Which of 12 films with (010) faces has an electron affinity of 4.042 eV, give or take 0.040 eV? To answer this, we calculate the electron affinity of one candidate after another, using PBEsol in VASP 6.6.1.

For every candidate the band gap is known from earlier calculations, and the table below summarises these values.

| candidate | crystal structure | film | band gap (eV) |
|---|---|---|---|
| Al2In2AsN3(010) | Cm | 3.5 Å | 1.87 |
| Pb2TeSe(010) | – | 8 Å, Se at the surface | 0.49 |
| NaLiS2(010) | C2/m | 4.6 Å | 1.84 |
| Al3InBi3As(010) | Cm | 4.4 Å | 1.23 |
| AlGaIn2P4(010) | Cm | 10.0 Å | 1.37 |
| GaPN2O(010) | Cm | 13.2 Å | 2.86 |
| Si3Ge(010) | Imm2 | 6.4 Å, H-capped | 1.00 |
| Zn2CdHg3Te6(010) | Cm | 20.1 Å | 0.62 |
| CdGeN2(010) | – | 14 Å, Cd at the surface | 1.03 |
| CuAgS(010) | Pnma | 5.9 Å | 1.40 |
| Hf2TiO6(010) | – | 8 Å, Ti at the surface | 2.31 |
| Ge3SnTe4(010) | Cm | 4.2 Å | 0.38 |

We can guide the search with a trend seen in earlier results for films with (010) faces: where the band gap is larger, the electron affinity is mostly smaller.

Our first choice is CdGeN2(010). Its electron affinity is 4.840 eV. Because the value is above the target, we look for a larger band gap and take Al2In2AsN3(010) (1.87 eV). Its result is 3.524 eV. From the last two results, a linear estimate gives a band gap of roughly 1.54 eV. Among the candidates left, CuAgS(010) is nearest with 1.40 eV. The result is 3.971 eV. A straight line through the last two results puts the target at a band gap of about 1.33 eV. Of the candidates left, AlGaIn2P4(010) is closest, at 1.37 eV. It gives 4.018 eV. This crystal is therefore the one we were looking for, and the search ends here.